### Finding the thickness of a film with (110) faces that gives ZnSe (zinc blende) a chosen minimum direct gap

At what thickness of a film with (110) faces does the minimum direct gap of ZnSe (zinc blende) reach 2.90 eV, to within 0.04 eV? We answer this with HSE06@PBE calculations in GPAW. The geometries used here come from an earlier relaxation with PBEsol. Since calculations could be done at 4, 8, 11.9 and 15.9 Å only, the question must be answered among these values.

We begin at 4 Å and obtain 3.41 eV.

The first run used a setting at the end of the available range, and its result was too high. Only settings on one side therefore remain, and the next to try is 8 Å, which gives 2.91 eV. Since this is within the tolerance of the target value, the search is complete after two runs.